# Which of the crystals of space group R3m that contain arsenic has the wanted elastic constant C33

Which of 14 crystals of space group R3m that contain arsenic has an elastic constant C33 of 116.7 GPa, within 5.0 GPa? To find out, I calculated the elastic constant C33 with PET-OMAD-S in UPET for one candidate after another.

For reference, this table shows the volume per atom of each candidate from earlier calculations.

<table>
<tr><th>candidate</th><th>volume per atom (Å³)</th></tr>
<tr><td>MgRuAs2</td><td>22.758</td></tr>
<tr><td>Ga7As3N4</td><td>15.722</td></tr>
<tr><td>Al2GaIn2As5</td><td>24.959</td></tr>
<tr><td>Ga7Sb6As</td><td>27.673</td></tr>
<tr><td>Ga5AsP4</td><td>20.599</td></tr>
<tr><td>LuYBiAs</td><td>26.294</td></tr>
<tr><td>Al4As2PN</td><td>18.895</td></tr>
<tr><td>Al4In3Sb4As3</td><td>28.644</td></tr>
<tr><td>In3BAs2P2</td><td>23.107</td></tr>
<tr><td>ScGaAsP</td><td>24.096</td></tr>
<tr><td>Ga7AsN6</td><td>12.618</td></tr>
<tr><td>GaInAs2</td><td>25.518</td></tr>
<tr><td>HgSnAsN</td><td>21.199</td></tr>
<tr><td>Ga2In3Sb3As2</td><td>29.771</td></tr>
</table>

Earlier results show that, among crystals of space group R3m that contain arsenic, a larger volume per atom mostly goes with a lower elastic constant C33. This guided which candidate I tried next.

1. I calculated ScGaAsP first. The result was 122.4 GPa.
2. Too high. I picked Al2GaIn2As5 next, with a larger volume per atom of 24.959 Å³, and obtained 117.3 GPa.

That matches the target of 116.7 GPa within the tolerance, which makes this crystal the one sought. The search took two runs.